**Tuning the in-plane stress of GaAlAs2 (P-4m2) by biaxial strain in the (110) plane**

At which biaxial strain in the (110) plane does the in-plane stress of GaAlAs2 (P-4m2) come to -1.58 GPa, within 0.30 GPa? Calculations with SevenNet-0+D3(BJ) in SevenNet 0.13.0 answer this. Runs are available only at the following settings: -3, -1.5, +1.5 and +3 %.

The first run, at -3 %, gives -2.77 GPa. The value so far is too low. Since more stretching needs more tensile stress, the next setting to try is -1.5 %, and it gives -1.39 GPa.

This result is close enough to the target of -1.58 GPa, and the search stops after two runs. To hit -1.58 GPa exactly, interpolation between the runs gives a setting of about -1.71 %.